To find out which biaxial strain in the (001) plane brought the mean nearest-neighbour distance of Al4NiRu (I4/mmm) to 2.5017 Å (within 0.0020 Å), I did a series of calculations in UPET 0.3.1 with PET-OMat-S. Runs were possible at -1.5, -1, -0.5 and 0 % and at no other settings.

The starting point was 0 %, and the run there gave 2.5130 Å. Since stretching a crystal usually moves its atoms apart and the current value was too high, the next run went to -1 %. That run gave 2.4973 Å.

A linear estimate from the previous two points gave about -0.72 %. I ran the nearest available setting, -0.5 %, which gave 2.5050 Å. No setting hit the target. The results for -1 % and -0.5 %, which are neighbours among the available settings, bracketed 2.5017 Å, but neither was within the tolerance. The closest was -0.5 % at 2.5050 Å, and a straight line between the two results reaches the target at about -0.71 %.